This entry seeks the biaxial strain in the (010) plane at which TaNbN2 (Cm) has a volume per atom of 12.46 Å³. A deviation of 0.01 Å³ is accepted. The runs use PBEsol in VASP. Only the settings -3, -2, -1 and 0 % are available for runs.

The first run, at 0 %, gives 12.71 Å³.
The result up to now is too high. The relevant fact is that stretching a crystal usually gives it more volume. This points toward -1 %. At -1 % the value is 12.62 Å³.
Drawing a straight line through the last two results gives about -2.8 %. The closest setting available is -3 %. It yields 12.46 Å³.
The result matches the target of 12.46 Å³ within the tolerance. The search stops after three runs.

The table below lists all runs in the order in which they were made.

```
strain (%)  volume per atom (Å³)
0                          12.71
-1                         12.62
-3                         12.46
```